**Finding a crystal with the required Fermi velocity among crystals with the zinc-blende structure**

The Fermi velocity is to be 5.060 ×10⁵ m/s, within 0.100 ×10⁵ m/s, for one of 9 crystals with the zinc-blende structure. Candidates are calculated singly with r2SCAN, using the unnamed code. The table gives the known mean atomic mass of each candidate.

```
candidate  mean atomic mass (u)
CuTe                      95.57
TlBi                     206.68
ZnN                       39.69
GaSe                      74.35
CuO                       39.77
PdGe                      89.53
NiN                       36.35
CuSe                      71.26
CuS                       47.80
```

For crystals with the zinc-blende structure, earlier results show the Fermi velocity is mostly higher where the mean atomic mass is higher. That points the way.

Starting with CuSe, the calculated Fermi velocity is 5.360 ×10⁵ m/s. Since the value exceeds the target, we choose a lower mean atomic mass: CuO (39.77 u), which gives 2.874 ×10⁵ m/s. The value is too low. Moving to a higher mean atomic mass, CuS (47.80 u) gives 5.019 ×10⁵ m/s. This is the crystal we were looking for, so the search ends here.